Goal: find the share of Bi replaced by As at which BaMg2Bi2 (P-3m1) has a mean nearest-neighbour distance of 2.9212 Å, give or take 0.0100 Å. Method: LDA in GPAW 26.7.0. The settings we could run are 0, 25, 50, 75 and 100 %. Nothing in between was computed.

First run at 75 %: 2.8098 Å. Below target. To see which way to go, the next run is at 100 %, with 2.7947 Å. Wrong direction. Going to the other side, at 50 %, gives 2.8618 Å.

A linear estimate gives about 6 %. The closest available setting is 0 %, with 3.0349 Å. A straight line through the last two runs reaches the target at about 33 %. The nearest available setting is 25 %, which gives 2.9174 Å. Good enough. The search ends here, after five runs in total.